**W5Te8 (C2/m): the strain along [001] under uniaxial stress at which a target transverse strain is reached**

Sought is the strain along [001] under uniaxial stress at which W5Te8 (C2/m) has a transverse strain of 0.361 % (within 0.030 %). Calculations with r2SCAN in VASP 6.6.1 are used for this. Only the settings -1.5, -0.75, +0.75 and +1.5 % can be used for the runs.

A starting run at +0.75 % yields -0.163 %.

It is known that a crystal that is stretched in one direction usually shrinks across it. With the current value too low, the search was therefore moved to -0.75 %, which gave 0.168 %.

The linear estimate from the last two runs is about -1.62 %. At -1.5 %, the closest setting available, 0.341 % is obtained.

With this, the target of 0.361 % is met within the tolerance, and the search is ended.